**Selecting one of the crystals that contain thallium by its bulk modulus**

Our task is to find, among 13 crystals that contain thallium, a crystal whose bulk modulus equals 41.4 GPa within 3.0 GPa. Calculations with MACE-MPA-0 in MACE are carried out for one candidate at a time.

Earlier calculations provide the mean nearest-neighbour distance for every candidate. These values are collected below.

\begin{tabular}{lr}
\hline
candidate & mean nearest-neighbour distance (Å) \\
\hline
Tl3ICl2 (P-6m2) & 3.342 \\
Na3Tl2Ag3Se4 (Cm) & 2.777 \\
DyTlTeSe (R3m) & 3.083 \\
LuTlSeS (R3m) & 2.870 \\
YTlGe (Cmcm) & 3.026 \\
Tl3I2Br (P-6m2) & 3.495 \\
Sc3TlN (Pm-3m) & 2.429 \\
TlCuO2 (P-4m2) & 2.098 \\
AlGaTlP3 (P3m1) & 2.411 \\
TlSb2 (P6/mmm) & 3.252 \\
LuTl3 (Cu3Au type) & 3.343 \\
InTlB2O6 (R-3) & 1.559 \\
Tl3BrCl2 (P-6m2) & 3.309 \\
\hline
\end{tabular}

The choice is guided by a tendency seen in earlier results for crystals that contain thallium: a larger mean nearest-neighbour distance mostly goes with a lower bulk modulus. We begin with AlGaTlP3, for which the calculation gives 77.6 GPa. The value lies above the target, which points to a crystal with a larger mean nearest-neighbour distance. For YTlGe, with 3.026 Å, the result is 56.0 GPa. A straight line through the last two results puts the target at a mean nearest-neighbour distance of about 3.442 Å. Of the remaining candidates, Tl3I2Br comes nearest (3.495 Å), and it gives 13.7 GPa. The last two results suggest, on a straight line, a mean nearest-neighbour distance of about 3.188 Å. We therefore calculate TlSb2, whose mean nearest-neighbour distance of 3.252 Å is the closest remaining, and obtain 43.9 GPa. This crystal is therefore the one sought, and the search ends here.